## Finding one of the crystals that contain tantalum with the wanted bulk modulus

Which of 8 crystals that contain tantalum has a bulk modulus of 105.69 GPa, within 7.00 GPa? To answer this, we calculated the bulk modulus of the candidates one at a time, with PET-OMat-S in UPET 0.3.1. Previous calculations provide the volume per atom for all candidates, which are summarised in the table that follows.

| candidate | structure | volume per atom (Å³) |
|---|---|---|
| Ta2W3CN4 | P-6m2 | 10.7 |
| HfTa2Si4Ge2 | C222 | 15.7 |
| TaNbC2 | R-3m | 11.3 |
| TaNb3C4 | C2/m | 11.4 |
| ZrTaV2Si8 | C222 | 14.3 |
| LaZrTaO6 | P312 | 14.7 |
| TaNbCN | P4/mmm | 11.1 |
| Ta5P6 | P6_3/mcm | 16.8 |

For crystals that contain tantalum, previous results indicate that the bulk modulus tends to be lower where the volume per atom is larger, and the choice of the next candidate followed this trend. A first calculation, for TaNbCN, yielded a bulk modulus of 304.52 GPa. With the value above the target, we moved to HfTa2Si4Ge2, whose volume per atom of 15.7 Å³ is larger, and found 159.62 GPa. This is too high, so we turned next to a crystal with a larger volume per atom, namely Ta5P6, whose volume per atom is 16.8 Å³. It gave 102.68 GPa. The search therefore stopped with this crystal as the one being looked for.